For GaSe (P-6m2), the share of Ga replaced by Ge is sought at which the lattice parameter a equals 3.7563 Å within 0.0020 Å. The search uses SevenNet-l3i5+D3(BJ) as implemented in SevenNet 0.13.0. The available runs are restricted to 0, 2.78, 6.25 and 25 %.

A first calculation at 0 % returns 3.7704 Å. The first run was made at one end of the range of settings, and its value came out too high. Only settings on one side of it therefore remain, so 2.78 % was run next, giving 3.7632 Å.

Fitting a straight line to the last two results puts the target at roughly 5.4 %. The closest setting that can be used is 6.25 %, and it gives 3.7551 Å. The result is within tolerance, which concludes the search.